Finding a crystal with a required maximum zone-centre phonon frequency without LO shift among crystals of three elements

This section shows how to search a set of 14 crystals of three elements for a maximum zone-centre phonon frequency without LO shift of 456 cm⁻¹, within 20 cm⁻¹. The maximum zone-centre phonon frequency without LO shift of each candidate is calculated in turn with PET-OMAD-S in UPET. The following table lists the known mean atomic mass of each crystal.

| candidate | structure | mean atomic mass (u) |
|---|---|---|
| ZrTi6N7 | C2/m | 34.03 |
| BaIr2P2 | I4/mmm | 116.74 |
| Sr6ZrO8 | Fm-3m | 49.66 |
| K4PBr | R-3m | 44.54 |
| Zn3In2Pt3 | Pmm2 | 126.38 |
| InBSb2 | P-4m2 | 92.29 |
| Ti3NbSi4 | Pm | 43.61 |
| In6BiSb5 | P-4m2 | 125.56 |
| MoSiAs | P4/nmm | 66.32 |
| Re3S3N2 | P-62m | 85.35 |
| AlCu6Ge | Pmm2 | 60.11 |
| SrGa3Pt | I4mm | 98.37 |
| NaAsSe2 | R3m | 63.96 |
| Ti4MoN5 | R-3m | 35.75 |

Within crystals of three elements, earlier results show that the maximum zone-centre phonon frequency without LO shift is mostly lower when the mean atomic mass is higher. This observation guides the choice that follows.

To begin with, we calculate SrGa3Pt and find a maximum zone-centre phonon frequency without LO shift of 203 cm⁻¹. The result falls short of the target. Following the rule of thumb, we move to a lower mean atomic mass and calculate K4PBr, whose mean atomic mass is 44.54 u. The result is 216 cm⁻¹. Since the value is too low, the next candidate should have a lower mean atomic mass. We take ZrTi6N7 (34.03 u) and find 617 cm⁻¹. A straight line through the last two results places the target at a mean atomic mass of about 38.25 u. Of the remaining candidates, Ti4MoN5 comes nearest, with 35.75 u, and it gives 609 cm⁻¹. The result exceeds the target. Following the rule of thumb, we move to a higher mean atomic mass and calculate Ti3NbSi4, whose mean atomic mass is 43.61 u. The result is 453 cm⁻¹. Its value matches the target of 456 cm⁻¹ within the tolerance, so this crystal is the one we sought.